This section looks for a density of 6.325 g/cm³, within 0.040 g/cm³, among 8 crystals that contain zinc. We compute the density of each candidate separately, with PBEsol+D3(BJ)+U in VASP 6.6.1. For all candidates, the mean atomic mass is known in advance. It is given below.

| candidate | structure | mean atomic mass (u) |
|---|---|---|
| ZnCdTe2 | P-4m2 | 108 |
| ZnSnAs2 | I-42d | 83 |
| ZnCu2GeSe4 | I-42m | 73 |
| ZnHgTeSe | Pmm2 | 118 |
| ZnCu2GeTe4 | I-42m | 97 |
| Zn2TeS | P-4m2 | 73 |
| ZnCdSn2As4 | I-4 | 89 |
| ZnCu2GeS4 | I-42m | 49 |

Earlier results for crystals that contain zinc show that those with a higher mean atomic mass mostly have a higher density. This guides the choice of candidate.

The first candidate is ZnCu2GeS4. Its density comes out at 4.693 g/cm³.

The value falls short of the target. A higher mean atomic mass is called for. ZnCu2GeTe4 has 97 u and gives 6.316 g/cm³.

This meets the target of 6.325 g/cm³, so the search ends here.